The biaxial strain in the (10-10) plane at which SiC (P3m1) reaches a chosen mean nearest-neighbour distance

At which biaxial strain in the (10-10) plane does SiC (P3m1) have a mean nearest-neighbour distance of 1.884 Å, within 0.001 Å? To find out, we run r2SCAN calculations in VASP at several settings. Calculations are available only at -0.5, 0, +0.5 and +1 %, so the answer has to be chosen from among these settings.

The first run, at +0.5 %, gives 1.886 Å. As the value we have is too high, we use the fact that stretching a crystal usually moves its atoms apart to decide where to go next. This points to -0.5 %, for which the calculation gives 1.878 Å. The target now lies between the results at -0.5 % and +0.5 %, so the next run is at 0 %, between the two. It gives 1.884 Å. Since this lies within the tolerance of the target value, we stop here, having made three runs in total.